Our task concerns SiGe (Cm). We look for the pressure at which its lattice parameter b is 4.012 Å, within 0.003 Å. The calculations use GFN1-xTB and run in tblite. Only the following settings can be chosen for a run: 0, 1, 2 and 3 GPa.

Our starting point is 3 GPa. There the calculation gives 3.996 Å.
The current value is too low. Here the physics helps, since pressure usually shortens the lattice parameters. The next setting is therefore 2 GPa. It gives 4.012 Å.
That is what we wanted. The target of 4.012 Å is reached within the tolerance, and the search ends after two runs.